# Adjustment of the biaxial strain in the (001) plane to reach a chosen transverse speed of sound for BN (zinc blende)

Target: a transverse speed of sound of 10.40 km/s for BN (zinc blende), within 0.01 km/s. The setting varied is biaxial strain in the (001) plane, and each run is carried out with PBEsol in Quantum ESPRESSO. The workflow supports runs at the following settings only: -2, -1, 0, +1 and +2 %.

The first run, at 0 %, gives 10.54 km/s.
The value is above the target. With only one point, the direction is not yet known, so the next run is at +1 %, giving 10.47 km/s.
A linear estimate from the last two results puts the target at roughly +2.0 %, so the next run is at +2 %. It gives 10.40 km/s.
That is within the tolerance of the target value, and no further runs are needed.